Dependence of the density of MgO (rock salt) on share of Mg replaced by Zn

The share of Mg replaced by Zn at which the density of MgO (rock salt) reaches 5.993 g/cm³, within 0.200 g/cm³, is sought by calculations with PBEsol in VASP. No settings other than 0, 25, 50, 75 and 100 % can be used for runs.

A first run is made at 50 % and gives 5.284 g/cm³.

The value falls short of the target. Since the direction is not known from a single run, a second run is made at 100 %, giving 6.922 g/cm³.

A straight line through the last two runs reaches the target at about 72 %. The nearest available setting, 75 %, gives 6.109 g/cm³.

With 6.109 g/cm³ at 75 %, the target is reached.